**Finding the thickness of a film with (100) faces that gives HfO2 (P4_2/nmc) a chosen mean nearest-neighbour distance**

Using PBE in GPAW, we look for the thickness of a film with (100) faces that brings the mean nearest-neighbour distance of HfO2 (P4_2/nmc) to 2.00 Å, with a tolerance of 0.01 Å. The available settings are limited to 3.6, 7.2, 10.8 and 14.4 Å.

We start at 10.8 Å and get 2.04 Å.

That is too high, and a single run doesn't tell us which way to go, so a second run is made at 7.2 Å. It gives 2.03 Å.

The change helped but fell short, so we continue in the same direction to 3.6 Å, which yields 2.00 Å.

This lies within the tolerance around the target of 2.00 Å, and the search stops after three runs.